# Dependence of the Fermi velocity of V2CN (P4/mmm) on the biaxial strain in the (110) plane

I looked for the biaxial strain in the (110) plane at which the Fermi velocity of V2CN (P4/mmm) reaches 4.61 ×10⁵ m/s, within 0.01 ×10⁵ m/s, by calculating it with PBE+D2 in Quantum ESPRESSO 7.5. Only -2.4, -1.6, -0.8 and 0 % can be used as settings.

At 0 %, the first calculation yields 4.51 ×10⁵ m/s. The value from the first run, taken at an end of the range, was too low. The settings left to try all lie on the same side of it. Of these, -1.6 % is next, with a result of 4.68 ×10⁵ m/s.

A straight line through the last two runs reaches the target at about -0.94 %. The nearest available setting is -0.8 %, which gives 4.61 ×10⁵ m/s. The value is within the tolerance, so the search was complete after three runs.